Biaxial strain in the (100) plane as a means of fixing the mean nearest-neighbour distance of GeBiSbTe4 (Cm)

Aim: to find the biaxial strain in the (100) plane at which the mean nearest-neighbour distance of GeBiSbTe4 (Cm) reaches 2.9626 Å, within 0.0020 Å. Method: r2SCAN+rVV10 calculations in VASP. No setting other than -3.6, -2.4, -1.2 and 0 % can be used in the runs.

First setting: −2.4 %. Result: 2.9575 Å. At this stage the result is too low, and stretching a crystal usually moves its atoms apart. Setting −1.2 % is therefore run next. It gives 2.9675 Å. Settings −2.4 % and −1.2 % are neighbours, and the target of 2.9626 Å lies between their results. Neither result is acceptable. The closest is that for −1.2 %, namely 2.9675 Å, and linear interpolation between the two suggests the target would be met at about −1.8 %.